There are 12 crystals that contain tin to choose from. The target is a volume per atom of 24.334 Å³, with a tolerance of 0.500 Å³. The candidates are calculated one after another with optB88-vdW in CP2K 2026.2.

The mean atomic mass does not need to be calculated. The table lists it for every candidate.

| candidate | mean atomic mass (u) |
|---|---|
| GeSn2C (P-4m2) | 80.52 |
| SnSeS (P2/m) | 76.58 |
| Sn4PbSe5 (I4/mmm) | 107.69 |
| GeSn6C7 (R3m) | 62.07 |
| Rb2Sn2O3 (R-3m) | 65.19 |
| TiSn3Te4S4 (C2/m) | 86.89 |
| Si2GeSnO8 (Imm2) | 31.29 |
| SnSiO4 (Cc) | 35.13 |
| Tl2SnPbI6 (P4/m) | 149.61 |
| Sn3Se2S4 (P-3m1) | 71.37 |
| Si7Sn (P-43m) | 39.41 |
| GeSn2C (Cm) | 80.52 |

Among crystals that contain tin, a higher mean atomic mass mostly goes with a larger volume per atom. This is known from earlier results. It helps us choose the next candidate. For the first run, I chose GeSn6C7. Its calculated volume per atom is 16.874 Å³. The value lies below the target. A crystal with a higher mean atomic mass is therefore next. This is TiSn3Te4S4, at 86.89 u. The result is 28.930 Å³. Following a linear estimate, the target should lie at a mean atomic mass of about 77.43 u. No remaining crystal is closer to this than SnSeS, at 76.58 u. Its result is 25.497 Å³. A linear estimate from the last two results gives a mean atomic mass of about 73.09 u. The closest remaining candidate is Sn3Se2S4, at 71.37 u. Its result is 24.839 Å³. Since the value is too high, the search moves to a lower mean atomic mass. The next candidate is Rb2Sn2O3, with 65.19 u. It gives 24.111 Å³. This crystal meets the target. No further candidates need to be checked.